For In4As3P (Amm2) we seek the share of In replaced by Al that brings its bulk modulus to 50.28 GPa, allowing a tolerance of 1.00 GPa. The calculations are run with SevenNet-l3i5 in SevenNet. The calculations can be carried out only at the following settings: 0, 25, 50, 75 and 100 %.

At 75 % the calculation gives 64.20 GPa. Since the result is too high and its trend is not yet known, a second calculation is carried out at 100 %, giving 71.67 GPa. Drawing a straight line through the two most recent results, we expect the target near 28 %. We therefore run at 25 %, the closest setting to hand, and obtain 56.32 GPa. The direction was correct but the distance too small, so 0 % comes next, giving 49.61 GPa. We are within the tolerance, so the search is complete.